To find the pressure giving YGaN2 (P-4m2) a mean nearest-neighbour distance of 2.0520 Å (tolerance 0.0020 Å), a series of PBEsol calculations was run in ABINIT. Settings other than 0, 2.5, 5 and 7.5 GPa cannot be run.

At 5 GPa, the calculated value is 2.0408 Å. So far the value is too low. It is known that pressure usually brings the atoms closer together. The next setting is therefore 0 GPa, which gives 2.0655 Å. The linear estimate is 2.7 GPa. The next run is therefore at 2.5 GPa, and it gives 2.0527 Å. The result is within the tolerance, so no further runs are needed. Total: three runs.